Among 8 crystals of space group P4/mmm, a crystal with an elastic constant C33 of 666 GPa, within 10 GPa, was sought. Candidates were calculated one after another with PBEsol in the unnamed plane-wave code.

The mean nearest-neighbour distance of each candidate was already known from earlier calculations and is listed below.

| candidate | mean nearest-neighbour distance (Å) |
|---|---|
| Hf2TaNbC4 | 2.2427 |
| HfTiPC | 2.3400 |
| TiCu | 2.6827 |
| TiTaAl5Mo | 2.7529 |
| SrCaF4 | 2.3966 |
| HfVB2 | 2.2580 |
| TiAl2Ru3 | 2.5951 |
| Sn2SeS | 2.9264 |

Earlier results for crystals of space group P4/mmm showed that those with a larger mean nearest-neighbour distance mostly had a lower elastic constant C33, and this guided the choice of candidates.

Starting with TiCu, the elastic constant C33 was found to be 210 GPa. As the result lay below the target, Hf2TaNbC4 was taken next for its smaller mean nearest-neighbour distance of 2.2427 Å, and it gave 664 GPa. It was thus the crystal the search had aimed at, and no further candidates were examined.